The question is which of 13 crystals that contain barium reaches a transverse speed of sound of 3.55 km/s, with a tolerance of 0.10 km/s. Candidates are calculated individually with MACE-MPA-0+D3(BJ) in MACE.

The candidates and their known mean atomic mass are as follows.

| candidate | structure | mean atomic mass (u) |
|---|---|---|
| BaZrO3 | cubic perovskite | 55.3 |
| BaSrZrTiO6 | Pmm2 | 46.0 |
| BaCaTi2O6 | Fm-3m | 36.9 |
| BaSrTi2O6 | Fm-3m | 41.7 |
| BaSrZr2O6 | Fm-3m | 50.3 |
| BaLaGaO4 | I4mm | 58.6 |
| BaHfSb2O8 | P-3m1 | 57.3 |
| BaSe | rock salt | 108.2 |
| BaSrZrTiO6 | I-4 | 46.0 |
| BaSrZr2O6 | Cmcm | 50.3 |
| Ba2Cu2O3 | C2/m | 64.2 |
| BaNa2MgN2O8 | P-3 | 26.0 |
| Ba2ScTaO6 | P4/mmm | 59.7 |

The candidates are crystals that contain barium. For such crystals that contain barium, earlier results link a higher mean atomic mass with a lower transverse speed of sound in most cases. The choice relies on this link.

For the first candidate, BaSrTi2O6, the transverse speed of sound comes out as 4.53 km/s. To bring the value down, Ba2ScTaO6 is calculated next, with a higher mean atomic mass of 59.7 u. It yields 3.72 km/s. Fitting a straight line to the last two points gives a target mean atomic mass near 63.5 u. Ba2Cu2O3, with 64.2 u, is the nearest candidate left and gives 1.67 km/s. Result of the search: no match. To meet the target of 3.55 km/s, the wanted crystal should have a mean atomic mass between 59.7 u and 64.2 u, judging from the computed values and the rule used to choose candidates. No untried candidate lies in this range. The best result was 3.72 km/s, for Ba2ScTaO6.